**Finding a wanted band gap among crystals that contain phosphorus**

Here we go through 9 crystals that contain phosphorus, calculating the band gap of one at a time with PBEsol in PySCF 2.15.1, until one reaches 0.876 eV within 0.050 eV. The crystal structures were relaxed beforehand with r2SCAN. The mean atomic mass is already known for every candidate and is listed below.

| candidate | mean atomic mass (u) |
|---|---|
| Ga4AsP3 (P-43m) | 55.8 |
| AlGeP (P3m1) | 43.5 |
| Ga4BiP3 (P-43m) | 72.6 |
| Cd3BiAs2P (P-6m2) | 103.9 |
| GaB2PN2 (P3m1) | 25.1 |
| In3AgP2Se2 (P-4m2) | 84.0 |
| Ga2AsP (R3m) | 61.3 |
| AlIn5As2P4 (Pmm2) | 72.9 |
| SrMg2AsP (P3m1) | 48.4 |

Earlier work on crystals that contain phosphorus shows that their band gaps mostly fall as their mean atomic masses grow, so the mean atomic mass of a candidate is a fair guide to its band gap.

1. First we calculate AlIn5As2P4 and obtain 0.421 eV.
2. The result is below the target. Next is Ga4AsP3, with a lower mean atomic mass of 55.8 u, which gives 1.186 eV.
3. Linear estimation from the last two results points to a mean atomic mass of about 62.7 u. Next is Ga2AsP, closest at 61.3 u, giving 0.845 eV.

This crystal is the one we were looking for.